This search asks which of 11 crystals of the CsCl type reaches an elastic constant C12 of 48.9 GPa, within 7.0 GPa. We use PET-OMAD-S in UPET and calculate one candidate at a time.

For each candidate, the mean nearest-neighbour distance is known from previous calculations. These values are collected here.

```
candidate  mean nearest-neighbour distance (Å)
TiCu                                      2.63
ScPt                                      2.82
ZrOs                                      2.81
AlIr                                      2.59
LaZn                                      3.18
AlPt                                      2.65
RbCl                                      3.37
GaIr                                      2.61
CsI                                       3.90
RuSi                                      2.52
TiOs                                      2.65
```

Our choice was guided by earlier results for crystals of the CsCl type, which show that those with a larger mean nearest-neighbour distance mostly have a lower elastic constant C12.

The calculation for CsI, the first candidate, gives 5.6 GPa.

This is too low, so we next take a crystal with a smaller mean nearest-neighbour distance: RbCl, whose mean nearest-neighbour distance is 3.37 Å. It gives 8.0 GPa.

That lies below the target, so we move to LaZn, which has a smaller mean nearest-neighbour distance of 3.18 Å. The calculation gives 53.1 GPa.

This crystal is therefore the one we set out to find, with 48.9 GPa as the target, and no further candidates needed checking.